# Search over strain along [010] under uniaxial stress for a target density of SrZrO3 (Pnma)

We look for the strain along [010] under uniaxial stress that brings the density of SrZrO3 (Pnma) to 5.53 g/cm³, to within 0.01 g/cm³, with PBEsol calculations run in VASP. Calculations are limited to the settings -1.5, -0.75, 0, +0.75 and +1.5 %.

We start at -0.75 % and obtain 5.51 g/cm³.

The value so far is too low. Since stretching a crystal usually lowers its density, the next setting is -1.5 %, which gives 5.54 g/cm³.

At -1.5 % the result, 5.54 g/cm³, is close enough to 5.53 g/cm³. The search took two runs.

Between the runs, interpolation gives about -1.250 % for a value of exactly 5.53 g/cm³.